The aim is to find which of 10 crystals of space group Cmmm has a density of 5.66 g/cm³, within 0.40 g/cm³. The density is calculated for one candidate at a time, with PBE in the unnamed code. The following table lists the mean atomic mass, which is known for every candidate.

| candidate | mean atomic mass (u) |
|---|---|
| Se | 78.97 |
| Sr2SnO3 | 56.99 |
| GaIn3SbN | 91.66 |
| TaWC2 | 97.20 |
| NaH4 | 5.40 |
| MgSi2N2 | 21.70 |
| FePt | 125.46 |
| Ga2SiS | 49.90 |
| Ga2As5 | 73.44 |
| V2SiN2 | 31.60 |

The choice of candidates rests on earlier results for crystals of space group Cmmm. In these, the density is mostly higher where the mean atomic mass is higher.

FePt is calculated first. The result is 14.89 g/cm³. Since the result lies above the target, a crystal with a lower mean atomic mass is taken next: Ga2SiS, at 49.90 u, which gives 4.54 g/cm³. A straight line through the last two points indicates a mean atomic mass of about 58.08 u, and Sr2SnO3, whose mean atomic mass of 56.99 u is the nearest among the rest, returns 3.19 g/cm³. The result for Sr2SnO3 moved away from the target, against the rule of thumb. The mean atomic mass is therefore not all that counts. Being below the target, this calls for a candidate with a higher mean atomic mass. Se, at 78.97 u, gives 5.78 g/cm³. The target was 5.66 g/cm³, and this result lies within the tolerance. This crystal is therefore the one that was sought.